## Finding the pressure at which Nb (bcc) attains a chosen mean nearest-neighbour distance

The aim here is to find at which pressure the mean nearest-neighbour distance of Nb (bcc) comes to 2.8811 Å, within 0.0050 Å. I answer this with GFN1-xTB calculations in tblite. Calculations can be carried out only at the following settings: 0, 4, 8 and 16 GPa.

My first run used 0 GPa and gave a value of 2.9171 Å.

It is known that pressure usually brings the atoms closer together. As my value so far was too high, I moved to 4 GPa, where the calculation gave 2.8825 Å. With this value inside the tolerance, I stopped the search after two runs in total.